**HfNb3WC5 (R3m): setting the volume per atom by changing the biaxial strain in the (0001) plane**

At which biaxial strain in the (0001) plane does the volume per atom of HfNb3WC5 (R3m) reach 11.53 Å³, within 0.01 Å³? Calculations with MACE-MPA-0 in MACE answer this. Only the values -1, -0.5, 0, +0.5 and +1 % can be sampled in the calculations.

The starting point is −0.5 %. It gives 11.34 Å³. The value is too low at this point. We moved to +0.5 %, since stretching a crystal usually gives it more volume. The new value is 11.47 Å³.

A straight line through the last two runs reaches the target at about +0.96 %. The nearest available setting is +1 %, which gives 11.53 Å³. This meets the target of 11.53 Å³ within the tolerance. The search ends.

The runs are collected in the table that follows, in the order they were carried out.

```
strain (%)  volume per atom (Å³)
−0.5                       11.34
0.5                        11.47
1                          11.53
```